Runs with PBEsol in the unnamed plane-wave code are to find the strain along [11-20] under uniaxial stress at which the mean nearest-neighbour distance of LaH2F (P6/mmm) is 2.3373 Å, within 0.0020 Å. The settings are limited to -3, -2, -1 and 0 %.

First run at -2 %: 2.3257 Å. Value too low. Because stretching a crystal usually moves its atoms apart, the search moves to 0 %. Result: 2.3495 Å. The last two points, joined by a straight line, give about -1.0 %. Closest available is -1 %, giving 2.3377 Å. The target of 2.3373 Å is met within tolerance, so the search stops here.

Each run made so far appears below, in the order it was made.

```
strain (%),mean nearest-neighbour distance (Å)
-2,2.3257
0,2.3495
-1,2.3377
```